Goal: an effective electron mass of 0.46 mₑ, within 0.02 mₑ, among 10 crystals of four elements. Candidates are run singly with PW91 in VASP. Geometries come from an earlier relaxation with PBE.

For each candidate, the band gap is available from earlier calculations. The values are as follows.

| candidate | band gap (eV) |
|---|---|
| GePb4Te2Se3 (Cm) | 0.473 |
| Tl12Br8NF (P4/m) | 1.036 |
| Hf2SiSnO8 (Pc) | 2.822 |
| Al2GaInSb4 (P-4m2) | 0.296 |
| BaSrHf2O6 (Imm2) | 3.844 |
| LaY2ScO6 (R3) | 4.310 |
| NaCa2Nb3O10 (P4/mmm) | 1.554 |
| BaCaSn2O6 (P4/mmm) | 0.904 |
| MgPb4Te2Se3 (R3m) | 0.455 |
| CaSn2PbO6 (P4/mmm) | 1.258 |

Among crystals of four elements, a larger band gap has mostly gone with a larger effective electron mass in earlier results. The search uses this to choose candidates. The search starts with LaY2ScO6: effective electron mass is 0.99 mₑ. The result is above target. Next is NaCa2Nb3O10, with a smaller band gap of 1.554 eV, giving 0.46 mₑ. With this result inside the tolerance, this crystal is the answer. The search ends.